The search covers 9 barium vacancies in crystals that contain oxygen. The goal is a defect formation energy of 7.64 eV, within 0.20 eV. One by one, candidates get a SevenNet-0 calculation in SevenNet.

Earlier calculations give the maximum shift of a host atom of each candidate. The table lists them.

```
candidate   crystal structure                                                                 defect  max. shift of a host atom (Å)
Ba2CuO2F                 R-3m                                           Ba vacancy, cell of 41 atoms                            0.4
Ba2TiPbO6                P4mm                                           Ba vacancy, cell of 29 atoms                            0.2
Ba2CuBrO2                R-3m                                           Ba vacancy, cell of 23 atoms                            0.4
Ba3HfPb2O9             P4/mmm                             Ba vacancy (site 1 of 2), cell of 29 atoms                            0.2
Ba2ZrSnO6              P4/mmm                                           Ba vacancy, cell of 29 atoms                            0.1
Ba2TiTaO6              P4/mmm                                           Ba vacancy, cell of 29 atoms                            0.3
Ba3ZrSnO7                I4mm                             Ba vacancy (site 1 of 3), cell of 23 atoms                            0.1
BaO2                     Immm  Ba vacancy, −1.6% biaxial strain in the (100) plane, cell of 23 atoms                            0.3
Ba2YNbO6                Fm-3m                                           Ba vacancy, cell of 29 atoms                            0.1
```

The choice follows a trend seen in earlier results for barium vacancies in crystals that contain oxygen. In these crystals, the defect formation energy mostly falls as the maximum shift of a host atom rises. A larger maximum shift of a host atom usually means a lower defect formation energy.

1. The Ba vacancy in BaO2 comes first. It gives -0.19 eV.
2. To bring the value up, we need a smaller maximum shift of a host atom. The Ba vacancy in Ba3ZrSnO7 has 0.1 Å and gives 7.70 eV.

This crystal is the one that was sought, and the search stops.